## The minimum direct gap across films that contain nitrogen: looking for a given value

There are 11 films that contain nitrogen to choose from. The target is a minimum direct gap of 4.23 eV, with a tolerance of 0.09 eV. The candidates are calculated one after another with PBE in VASP 6.6.1.

The table below lists the mean nearest-neighbour distance of each candidate. These values come from earlier calculations.

| candidate | crystal structure | film | mean nearest-neighbour distance (Å) |
|---|---|---|---|
| LaTaN2F2(110) | Cmc2_1 | 3.7 Å | 2.0417 |
| BN(11-20) | wurtzite | 8.9 Å | 1.5128 |
| GaInAsN(11-20) | R3m | 7.6 Å | 2.1051 |
| ScAl4N5(10-10) | – | 14 Å, Sc at the surface | 1.9065 |
| Ga2AsN(11-20) | R3m | 5.5 Å | 2.0654 |
| Y2ScAlN4(11-20) | R-3m | 8.2 Å | 2.1267 |
| Y2ScInN4(010) | Cm | 8.4 Å | 2.2002 |
| NbNO(110) | I4_1md | 5.6 Å | 1.8864 |
| AlB2N3(100) | Imm2 | 5.5 Å | 1.5568 |
| GaInN2(11-20) | R3m | 8.5 Å | 1.9778 |
| Sc2GaN3(010) | Immm | 4.5 Å | 2.1410 |

Among films that contain nitrogen, a larger mean nearest-neighbour distance mostly goes with a smaller minimum direct gap. This is known from earlier results. It helps us choose the next candidate.

The first candidate is GaInN2(11-20). Its minimum direct gap comes out as 0.60 eV. This result is too low. So the next candidate should have a smaller mean nearest-neighbour distance. I chose BN(11-20), with a mean nearest-neighbour distance of 1.5128 Å. It gives 4.25 eV. The target of 4.23 eV is met within the tolerance. The search over crystals took two runs.